# A search among tin-doped crystals that contain germanium for a target gap between filled and empty levels

Which of 9 tin-doped crystals that contain germanium has a gap between filled and empty levels of 0.43 eV, within a tolerance of 0.10 eV? To answer this, the gap between filled and empty levels of individual candidates is calculated in turn with r2SCAN in the unnamed plane-wave code. The following table lists the change in volume per atom of the candidates, taken from earlier calculations.

```
candidate   crystal structure                      defect  change in volume (%)
ZnGeN2                 Pna2_1  Sn-doped, cell of 32 atoms                  2.24
Al6Ge5                   R-3c  Sn-doped, cell of 44 atoms                  1.30
SiGe9                     I-4  Sn-doped, cell of 40 atoms                  1.55
Si9Ge5                    R3m  Sn-doped, cell of 42 atoms                  1.18
CdAg2GeTe4              I-42m  Sn-doped, cell of 32 atoms                  1.30
ScGaSiGeO7                 P1  Sn-doped, cell of 44 atoms                  2.35
Ge                   P4_32_12  Sn-doped, cell of 48 atoms                  0.93
CaGe2O5                  Pbam  Sn-doped, cell of 32 atoms                  2.83
Ga4GeSb2Se              I-42m  Sn-doped, cell of 40 atoms                 −0.01
```

For tin-doped crystals that contain germanium, previous results suggest that the change in volume per atom and the gap between filled and empty levels tend to rise together: those with a larger change in volume per atom mostly have a larger gap between filled and empty levels. This serves as a guide in the present search.

Starting with Sn-doped CdAg2GeTe4, the calculated gap between filled and empty levels is 0.09 eV. This value is too low, so a crystal with a larger change in volume per atom is considered next: Sn-doped SiGe9, whose change in volume per atom is 1.55 %. It gives 0.49 eV. With this result, the crystal sought has been found, the target of 0.43 eV having been met after two runs.